**Finding the biaxial strain in the (100) plane that gives Zr4Nb2CN5 (Pm) a target in-plane stress**

We want the biaxial strain in the (100) plane at which Zr4Nb2CN5 (Pm) has an in-plane stress of 5.31 GPa, give or take 1.00 GPa. The runs below use PBEsol in Quantum ESPRESSO 7.5. The settings available are -2, -1, +1 and +2 %. No other values can be run.

The first run, at +2 %, gives 9.80 GPa. At this point the result is too high. The physics helps here: more stretching needs more tensile stress. So -1 % is the sensible next step, and it returns -5.36 GPa. A straight line through the last two runs reaches the target at about +1.1 %. The nearest available setting is +1 %, which gives 5.08 GPa. That is within the tolerance, so the search stops here.